This search looks for an electron affinity of 2.10 eV, within 0.10 eV, among 13 films with (010) faces. Each candidate is calculated in turn, using PBE in SIESTA 5.4.2. The crystal structures were relaxed with PBEsol before these calculations. Earlier calculations give the band gap of every candidate. The values are listed below.

```
candidate,crystal structure,film,band gap (eV)
Ta2O5(010),Pmmn,19.5 Å,0.9
Au2O3(010),Fdd2,12.8 Å,0.2
Ga2SiGeO7(010),Cm,4.1 Å,1.8
Pb6SeS5(010),C2/m,12.6 Å,1.0
Ga2S3(010),Cc,12.8 Å,1.8
Cs3Rb3IBr2Cl3(010),Cmm2,8.7 Å,4.2
Ba2LaNbO6(010),C2/m,9.1 Å,2.3
ZrHfO4(010),P2_1/m,5.4 Å,2.8
GaInN2(010),Pmc2_1,17.5 Å,0.6
SiGe(010),Imm2,"19.4 Å, H-capped",0.4
BaSrZn2S2O2(010),Amm2,5.8 Å,2.3
Ga3InAs4(010),Cm,4.1 Å,1.8
Zn2SeS(010),Cm,9.7 Å,2.5
```

The choice follows a trend seen in earlier results for films with (010) faces. When the band gap is larger, the electron affinity is mostly smaller. Candidate 1 is GaInN2(010), with a result of 4.34 eV. The result is above the target. Next is Ba2LaNbO6(010), whose band gap is larger, at 2.3 eV. It gives 2.46 eV. A straight line through the last two results points to a band gap of about 2.6 eV. So Zn2SeS(010), with 2.5 eV, is next. This gives 3.24 eV. Zn2SeS(010) goes the wrong way. The band gap alone does not decide the result. We continue. As the value exceeds the target, the next candidate should have a larger band gap. This is ZrHfO4(010), at 2.8 eV, which gives 2.13 eV. This is the one that was looked for. The search stops after four runs.